The aim is to find, among 11 films with (010) faces, one with a work function of 5.6 eV, within 0.1 eV. We calculate the work function for one candidate at a time with PBE in the unnamed plane-wave code. Earlier calculations give the mean nearest-neighbour distance of each candidate, listed below.

| candidate | crystal structure | film | mean nearest-neighbour distance (Å) |
|---|---|---|---|
| TiV3O8(010) | Immm | 9.7 Å | 1.8468 |
| Pd2SiGe(010) | Pmc2_1 | 12.5 Å | 2.4621 |
| MgZn2CdO4(010) | Amm2 | 4.0 Å | 1.9591 |
| Ni3Te2(010) | P2_1/m | 7.6 Å | 2.4533 |
| NiPdSiGe(010) | P2_1/m | 6.9 Å | 2.3151 |
| In2Ni3Sb2(010) | Cm | 6.1 Å | 2.5668 |
| Mg2ZnCdO4(010) | Amm2 | 4.0 Å | 1.9423 |
| TiNbO4(010) | Cmmm | 6.8 Å | 1.9212 |
| CoMo2S4(010) | C2/m | 8.0 Å | 2.2822 |
| TaNi4Si2Ge(010) | – | 12 Å, Ta at the surface | 2.3370 |
| Ba5SrAl4Si4(010) | – | 10 Å, Sr at the surface | 2.8786 |

In earlier results for films with (010) faces, the ones with a larger mean nearest-neighbour distance have mostly had a smaller work function. We use this to pick the next candidate.

Starting with CoMo2S4(010), we get 4.9 eV. The result is below the target, so the next candidate should have a smaller mean nearest-neighbour distance. MgZn2CdO4(010), with 1.9591 Å, comes out at 5.6 eV. So this is the crystal we were looking for.